Calculations with WC in Elk 10.4.9 are used to identify which of 15 crystals with the Heusler structure reaches a Fermi velocity of 5.39 ×10⁵ m/s, within 0.40 ×10⁵ m/s, by taking the candidates one at a time. Before these calculations, the crystal structures had been relaxed with a different method, namely PBEsol.

Each candidate's mean atomic mass, known beforehand, appears in the table that follows.

```
candidate  mean atomic mass (u)
LiCdAg2                   83.77
CdAg2Au                  131.28
MnNi2Si                   50.10
MnFe2Si                   48.68
LiPd2Sn                   84.62
TaNbMo2                  116.44
LiRh2Sn                   82.87
Li2TiAl                   22.18
TaNbSi2                   82.51
VAlCo2                    48.95
LiCu2Si                   40.53
LiAg2Sn                   85.35
Ni2AgSn                   85.99
TaNbAl2                   81.95
TiAlNi2                   48.06
```

Among crystals with the Heusler structure, a higher mean atomic mass has mostly gone together with a higher Fermi velocity in earlier results, and the search uses this to decide which candidate to try.

1. For the first candidate, LiCdAg2, the Fermi velocity is found to be 11.85 ×10⁵ m/s.
2. Being above the target, the result points toward a lower mean atomic mass, so we calculate Li2TiAl (22.18 u) and find 3.41 ×10⁵ m/s.
3. The linear estimate based on the two most recent results is a mean atomic mass of about 36.63 u. LiCu2Si comes closest among the remaining crystals, at 40.53 u, and gives 10.68 ×10⁵ m/s.

At this point the search comes to an end without finding the crystal it was after. Both the guiding rule and the earlier results indicate a mean atomic mass between 22.18 u and 40.53 u, but among the candidates not yet tried there is none whose mean atomic mass lies between these bounds. The closest of the computed values was that of Li2TiAl, namely 3.41 ×10⁵ m/s.